# Finding the biaxial strain in the (0001) plane at which PdS (NiAs type) reaches a target strain normal to the plane

The question addressed here is which biaxial strain in the (0001) plane brings the strain normal to the plane of PdS (NiAs type) to -1.907 %, to within 0.200 %, and it is answered by a series of r2SCAN calculations with VASP 6.6.1. Runs are available at -2, -1, +1 and +2 % and at no other setting.

The first run, at -2 %, gives 2.356 %. As the current result is too high and a crystal that is stretched in a plane usually gets thinner across it, the search continues on the side this indicates, with -1 %. That run gives 1.137 %. Since the previous step was in the right direction but too short, we proceed to +1 %, where the result is -1.050 %. The linear estimate from the last two runs places the target at roughly +1.8 %, so the next run is made at +2 %, the nearest setting available. It gives -2.014 %. Since this falls inside the tolerance, the search ends, after four runs in total.

The complete sequence of runs, from the first to the last, is given in the following table.

| strain (%) | normal strain (%) |
|---|---|
| -2 | 2.356 |
| -1 | 1.137 |
| 1 | -1.050 |
| 2 | -2.014 |